Screening crystals with the zinc-blende structure for a target density

The question is which of 10 crystals with the zinc-blende structure has a density of 4.187 g/cm³, within 0.200 g/cm³. The density is calculated for one candidate at a time with PBE in the unnamed plane-wave code.

The known values of mean atomic mass for all candidates are given in the following table.

| candidate | mean atomic mass (u) |
|---|---|
| PdTe | 117.01 |
| NaH | 12.00 |
| TiP | 39.42 |
| IrSe | 135.60 |
| LuC | 93.49 |
| AgF | 63.43 |
| TiC | 29.94 |
| KNb | 66.00 |
| TiTe | 87.73 |
| NiO | 37.35 |

The choice was guided by a trend seen in earlier results for crystals with the zinc-blende structure: a higher mean atomic mass mostly comes with a higher density.

Starting with IrSe, a value of 10.456 g/cm³ is found. To bring the result down, NiO was tried, having a lower mean atomic mass of 37.35 u. It gives 5.510 g/cm³. As the result is above the target, NaH was chosen next for its lower mean atomic mass (12.00 u). This gives 1.121 g/cm³. A linear estimate from the last two results places the target near a mean atomic mass of 29.71 u. The closest remaining candidate is TiC, at 29.94 u, which gives 3.763 g/cm³. The search is concluded without a match. Based on the results so far and the selection rule used, the sought crystal should have a mean atomic mass between 29.94 u and 37.35 u, but none of the untried candidates falls in that range. The closest result, 3.763 g/cm³, was obtained for TiC.